At which pressure does the density of BPO4 (I-4) reach 3.00 g/cm³, within 0.03 g/cm³? MACE-MPA-0 calculations in MACE are used to find out. Runs are available only at 0, 4, 8 and 16 GPa.

We begin at 4 GPa and obtain 2.85 g/cm³.

Because pressure raises the density, a value that is too low calls for a move toward 8 GPa. That run gives 3.01 g/cm³.

The search is complete after two runs, since this value is within the tolerance.

Interpolation gives about 7.75 GPa as the setting for exactly 3.00 g/cm³.